Using PBE+D3(BJ) in VASP, I searched for the share of Si replaced by Ge at which SiPbC2 (P-4m2) has a band gap of 0.72 eV, with a tolerance of 0.04 eV. The crystal structures had already been relaxed with PBE before these calculations were done. Because the available runs cover just 0, 25, 50, 75 and 100 %, the question can only be answered to the resolution of these settings.

At 25 %, the first calculation gives 0.84 eV.

This is too high. One result is not enough to tell which way to move, so a second run was done at 50 %, and it gives 0.73 eV. As this falls within the tolerance, no further runs were needed.